# Searching crystals of four elements for a target Young's modulus

The task is to find, among 14 crystals of four elements, one with a Young's modulus of 245 GPa (within 10 GPa). Candidates are calculated one by one using HISS in the unnamed plane-wave code.

For reference, the table below gives the volume per atom of the candidates, taken from earlier calculations.

| candidate | structure | volume per atom (Å³) |
|---|---|---|
| Ca2SiGeO6 | Fm-3m | 9.57 |
| MgCu2SiSe4 | I-42m | 22.03 |
| Al2Cu2SeS3 | C2 | 19.28 |
| ZrMnIrGe | F-43m | 14.72 |
| Zn2AlAuTe4 | I-42m | 29.05 |
| NiCuPd4Sn2 | Pmmm | 15.02 |
| AlB3As2P2 | Fmm2 | 14.47 |
| Al3BAs2P2 | Fmm2 | 18.89 |
| Zn2SiSnO6 | R3 | 9.60 |
| ZrTa2SiC4 | P3m1 | 13.45 |
| Li2Al2SeS3 | C2 | 20.36 |
| Ti2NiPtGe2 | P-4m2 | 15.86 |
| Sr2NiCuSb2 | P-6m2 | 25.72 |
| Mg2AlAgSe4 | I-42m | 25.37 |

For crystals of four elements, the volume per atom and the Young's modulus have mostly moved in opposite directions in earlier results. So we pick candidates with that in mind.

The first candidate is MgCu2SiSe4. Its Young's modulus comes out at 71 GPa. Since the result is too low, we turn to ZrTa2SiC4, which has a smaller volume per atom (13.45 Å³). It gives 189 GPa. The last result sits below the target. Next comes Zn2SiSnO6, with its smaller volume per atom of 9.60 Å³, and it gives 314 GPa. The search stops here without a match. Going by the results so far and the rule behind the search, the crystal we want should have a volume per atom between 9.60 Å³ and 13.45 Å³, but none of the untried candidates falls in that range. The closest result was for ZrTa2SiC4, at 189 GPa.